Matching a required degree of spin polarisation near the Fermi level within crystals that contain vanadium

The search covers 15 crystals that contain vanadium. Degree of spin polarisation near the Fermi level is calculated successively with r2SCAN+rVV10 in VASP until a value within 4.0 % of 32.6 % is found. Input structures: relaxed with PBE. Known values of mean atomic mass for all candidates:

| candidate | structure | mean atomic mass (u) |
|---|---|---|
| VPt3 | I4/mmm | 159.05 |
| VPtSi | P-62m | 91.37 |
| VWO4 | Cmmm | 49.80 |
| TaVSe4 | Cmmm | 91.30 |
| VHI | P6_3/mmc | 59.62 |
| ZrHfVO6 | P3m1 | 46.29 |
| VRuSi | P-62m | 60.03 |
| VMoSe4 | Cmmm | 77.13 |
| TaVO4 | Cmmm | 49.31 |
| TiVO4 | Cmmm | 27.13 |
| Mg7V | Fm-3m | 27.63 |
| HfVSi | half-Heusler | 85.84 |
| VGe2B | R3m | 51.75 |
| RbVCuN2 | P-4m2 | 45.59 |
| VWN2 | P4/mmm | 65.70 |

Earlier results for crystals that contain vanadium show that those with a higher mean atomic mass mostly have a lower degree of spin polarisation near the Fermi level. This guides the choice of candidates.

First calculated: ZrHfVO6, with a degree of spin polarisation near the Fermi level of 100.0 %.

Above target. A candidate with a higher mean atomic mass is taken: VPtSi, mean atomic mass = 91.37 u, giving 7.5 %.

Linear estimate from the last two results: mean atomic mass ≈ 79.14 u. Nearest remaining candidate: VMoSe4 (77.13 u), result 16.9 %.

Fitting a straight line to the last two points gives a mean atomic mass of about 53.35 u. VGe2B, at 51.75 u, is the nearest match left. It yields 40.6 %.

A straight line through the last two results puts the target at a mean atomic mass of about 60.32 u. Of the candidates left, VRuSi comes nearest, at 60.03 u, and it gives 34.8 %.

This crystal is the one that was looked for.